The aim is the biaxial strain in the (111) plane at which ScN (rock salt) has a density of 4.22 g/cm³, within 0.01 g/cm³. Runs with PET-MAD-S 1.6 in UPET are used to find it. Runs are available only at 0, +1, +2 and +3 %.

The first run, at +1 %, gives 4.29 g/cm³.

So far the value was too high. The next setting, +2 %, lies on the side indicated by the fact that stretching a crystal usually lowers its density. Its result was 4.22 g/cm³. This meets the target of 4.22 g/cm³ within the tolerance, and the search stops after two runs.